Goal: find the pressure at which V (diamond) has a shortest interatomic distance of 2.313 Å within 0.002 Å, using PBEsol calculations in the unnamed plane-wave code. Sampling is restricted to -2, -1, 0, 0.3, 0.7, 1.5, 3, 5, 7.5 and 10 GPa, with nothing in between.

First run: 0 GPa, giving 2.322 Å.

It is known that pressure usually brings the atoms closer together. With the current value too high, that points to 0.7 GPa, and the run there gives 2.314 Å. The target of 2.313 Å is met within the tolerance, and the search is complete after two runs.